The question addressed here is which of 10 crystals of space group Pm has a longitudinal speed of sound of 9.051 km/s, within 0.070 km/s. The longitudinal speed of sound is calculated with MACE-MPA-0 in MACE for one candidate at a time. The mean nearest-neighbour distance of each candidate, known from earlier calculations, is listed in the following table.

| candidate | mean nearest-neighbour distance (Å) |
|---|---|
| TiRuWN3 | 2.04 |
| Ni2PtIrSi4 | 2.35 |
| Pt4Si3Ge | 2.44 |
| Al2Ga2Sb3As | 2.59 |
| Fe3NiCuPt | 2.55 |
| Al2Ga2SbP3 | 2.42 |
| MgZn5TeSe3S2 | 2.44 |
| Al2B2PN3 | 1.69 |
| PtIrSiGe | 2.45 |
| Mg3Zn2CdO6 | 2.01 |

Previous results for crystals of space group Pm suggest an opposing trend: where the mean nearest-neighbour distance is larger, the longitudinal speed of sound is mostly lower, and the search draws on this.

The search opens with Al2Ga2Sb3As, for which the longitudinal speed of sound comes to 4.371 km/s.

This falls short of the target, and the search therefore turns to a crystal with a smaller mean nearest-neighbour distance, namely Al2B2PN3 (1.69 Å). Its result is 9.004 km/s.

It follows that this is the crystal being looked for, found after two runs.